Choice of strain along [100] under uniaxial stress for a target density of LaScO3 (Pnma)

Runs with PBEsol in the unnamed plane-wave code determine at which strain along [100] under uniaxial stress the density of LaScO3 (Pnma) comes to 5.822 g/cm³, within 0.005 g/cm³. Results can be obtained for 0, +1.5, +3 and +4.5 %, but not for intermediate or other settings.

A first run at 0 % gives 5.894 g/cm³. As the value is too high and stretching a crystal usually lowers its density, the next run uses +3 %. The result is 5.822 g/cm³. The result meets the target of 5.822 g/cm³ within tolerance, so the search stops here, after two runs.